The question here is at which biaxial strain in the (001) plane the volume per atom of NbW2MoSi6Ge2 (Pm) reaches 13.77 Å³, within 0.05 Å³. I answered it with PET-MAD-S 1.6 calculations in UPET. I could run the calculations only at the following settings: -2, -1, 0, +1 and +2 %.

The starting point was 0 %, where the value came out as 14.00 Å³. It is known that stretching a crystal usually gives it more volume. Because the current value was too high, this pointed to -2 % as the next setting, and the run there gave 13.55 Å³. A linear estimate from the last two results puts the target near -1.0 %. I used the closest available setting, -1 %, which gave 13.78 Å³. With this value inside the tolerance, I ended the search, having made three runs.